Setting the lattice parameter c of CsO (Immm): a search over share of Cs replaced by Rb

Calculations with PBE+D3(BJ) in the unnamed plane-wave code determine the share of Cs replaced by Rb at which CsO (Immm) has a lattice parameter c of 7.085 Å, to within 0.020 Å. The available settings are limited to 0, 16.7, 50, 83.3 and 100 %.

The search begins at 83.3 %, with a result of 7.178 Å. Above target, direction not yet known. A second run at 50 % yields 7.324 Å.

The last change took the value away from the target. At 100 %, on the other side, the result is 7.097 Å. The target is 7.085 Å, and this result is within tolerance. The search ends after three runs.